The objective was a surface energy of 0.561 J/m², within 0.050 J/m², from one of 11 films with (010) faces. Candidates were calculated one after another in VASP 6.6.1 with r2SCAN. Earlier calculations had given the following values of mean nearest-neighbour distance for the candidates.

```
candidate        crystal structure    film  mean nearest-neighbour distance (Å)
Pb3TeSe2(010)                 C2/c  19.8 Å                                3.017
PbSnS2(010)                   Amm2  10.3 Å                                2.585
Ti2NbCN2(010)                 Imm2   8.6 Å                                2.056
TiGe2(010)                    Fddd   8.5 Å                                2.590
AlB2N3(010)                     Cc  12.1 Å                                1.507
AlIn2Sb2As(010)               Imm2   6.6 Å                                2.671
Al2GaBi3(010)                 Imm2  13.5 Å                                2.747
NiPdSi2(010)                  Pmmn   8.2 Å                                2.343
AlGa2As2P(010)                  Cm   7.9 Å                                2.369
Ag2S(010)                     Cmcm   6.9 Å                                2.403
TiSiO4(010)                   Cmmm   9.4 Å                                1.817
```

Previous results for films with (010) faces had shown that a larger mean nearest-neighbour distance was mostly accompanied by a lower surface energy, and the next pick was based on this.

Run one was done for AlB2N3(010) and gave 2.379 J/m².

Too high. The next candidate, AlIn2Sb2As(010), had a larger mean nearest-neighbour distance (2.671 Å) and gave 0.539 J/m².

The requirement was met, and no further crystals were examined.